Find the uniaxial strain along z that brings the volume per atom of TaRu (CsCl type) to 15.49 Å³ within 0.02 Å³. Calculations use PBEsol in the unnamed code. Restrict the search to -5.48, -2.81, -0.42 and 0 %, since these are the only settings at which runs can be carried out.

Starting at -5.48 %, the calculation gives 14.64 Å³. The value so far is too low. Since stretching a crystal usually gives it more volume, the next setting to try is -2.81 %, which gives 15.06 Å³. A straight line through the last two runs reaches the target at about -0.08 %. The nearest available setting is 0 %, which gives 15.49 Å³. This is within the tolerance of the target, so the search ends here.